Calculations with r2SCAN in the unnamed code determine the strain along [001] under uniaxial stress that brings the mean nearest-neighbour distance of MgO2 (Pa-3) to 1.6678 Å within 0.0009 Å. Of all settings, only -3, -1.5, 0, +1.5 and +3 % can be used for runs.

Run 1 at +3 %: 1.6849 Å. It is known that stretching a crystal usually moves its atoms apart. With the value too high, this favours +1.5 %, which gives 1.6847 Å. The step helped but not enough. Continuing to 0 % gives 1.6846 Å. Moving further the same way, to -3 %, gives 1.6679 Å. The search is complete after four runs, as this result lies within tolerance.